The aim is to find the pressure at which CsRbPtCl6 (F-43m) has an effective electron mass of 0.76 mₑ (tolerance 0.01 mₑ). Calculations were run with PBEsol in VASP. The available settings are limited to 0, 2, 4 and 8 GPa.

A first calculation at 8 GPa returns 0.46 mₑ. An undershoot at the very first run, which used the outermost setting, leaves a single direction open. Moving one step in that direction, to 2 GPa, gives 0.61 mₑ. Still short of the target, though heading the right way. Continuing to 0 GPa gives 0.76 mₑ. As this is close enough to the target of 0.76 mₑ, no further runs were needed.